Adjustment of biaxial strain in the (100) plane to reach a prescribed mean nearest-neighbour distance for FeAsS (P2_1/c)

At which biaxial strain in the (100) plane does the mean nearest-neighbour distance of FeAsS (P2_1/c) come to 2.238 Å, within 0.002 Å? This is answered by PBEsol calculations carried out in GPAW 26.7.0. Calculations can be carried out only at -2, -1, 0, +1 and +2 %.

Starting at 0 %, the result is 2.231 Å. It is known that stretching a crystal usually moves its atoms apart. With the current value too low, +1 % was therefore chosen next, and 2.239 Å was obtained. With this, 2.238 Å is matched within the tolerance after two runs, and the search is closed. Interpolation between the runs places exactly 2.238 Å at about +0.88 %.